# Data on MgCd2S3 (P3m1): biaxial strain in the (0001) plane and the resulting volume per atom

At which biaxial strain in the (0001) plane does the volume per atom of MgCd2S3 (P3m1) come to 24.982 Å³, within 0.050 Å³? Calculations with PBEsol in Quantum ESPRESSO 7.5 are used to answer this. Calculations are available only at the following settings: 0, +1.2, +2.4 and +3.6 %.

A first calculation at 0 % gives 24.043 Å³. Because stretching a crystal usually gives it more volume, a value that is too low points the search towards +1.2 %, where the result is 24.363 Å³.

The last two runs, joined by a straight line, point to about +3.5 %. The nearest setting that can be used is +3.6 %, giving 25.000 Å³. The result agrees with the target of 24.982 Å³ within the tolerance, so the search stops here.